# Identifying a crystal of specified elastic constant C44 among crystals that contain indium

This search examines 11 crystals that contain indium for an elastic constant C44 of 30 GPa, with a tolerance of 4 GPa. Each candidate is calculated individually with WC, using SIESTA 5.4.2. The candidates and their volume per atom, as known from earlier calculations, are given in the table below.

| candidate | structure | volume per atom (Å³) |
|---|---|---|
| InN | zinc blende | 15.89 |
| In2HgTe4 | I-42m | 34.41 |
| AlInAs2 | I-42d | 25.64 |
| ScInN2 | P4/mmm | 12.13 |
| YIn3N4 | Pm-3m | 13.37 |
| InP | wurtzite | 25.89 |
| In2S3 | R-3c | 22.42 |
| InAgS2 | I-42d | 24.19 |
| In2BrCl | R-3m | 32.59 |
| AlInSbP | P-4m2 | 27.44 |
| InAlSb2 | I-42d | 32.04 |

Among crystals that contain indium, a larger volume per atom has in earlier results mostly gone with a lower elastic constant C44, and the selection is guided accordingly. Starting with AlInSbP, one obtains an elastic constant C44 of 37 GPa. The value is above the target. A larger volume per atom is therefore sought, and InAlSb2 (32.04 Å³) is calculated next, giving 32 GPa. This crystal therefore meets the target of 30 GPa, and the search concludes after two runs.